One candidate at a time, the refractive index is calculated with r2SCAN in the unnamed plane-wave code until one of 9 crystals of four elements gives 2.10 within 0.02. Candidates and their minimum direct gap from prior calculations:

\begin{tabular}{lrr}
\hline
candidate & structure & minimum direct gap (eV) \\
\hline
Mg2SiGeN4 & Pc & 4.286 \\
BaSrTi2O6 & Fm-3m & 2.214 \\
MgSnAsP & I2\_12\_12\_1 & 1.369 \\
Sr2CdSe2F2 & P-4m2 & 2.446 \\
AlIn2B3N6 & P31m & 2.441 \\
TaNbBi2O8 & P2 & 2.707 \\
AlGa2Ag3O6 & C2/m & 1.535 \\
HfTiPb2O6 & I4mm & 3.087 \\
BaSnP2O8 & C2/m & 4.920 \\
\hline
\end{tabular}

For crystals of four elements, minimum direct gap and refractive index have mostly moved in opposite directions in earlier results: a larger minimum direct gap, a lower refractive index. Candidates are picked accordingly.

Starting with BaSrTi2O6, the refractive index comes out as 2.42. A larger minimum direct gap should lower the result. Candidate HfTiPb2O6 (3.087 eV) gives 2.46. The value for HfTiPb2O6 went the wrong way. The minimum direct gap is evidently not the only factor. Since the value is above the target, Mg2SiGeN4 follows, with its larger minimum direct gap of 4.286 eV. It gives 2.08. That matches the target within tolerance. The search ends with this crystal.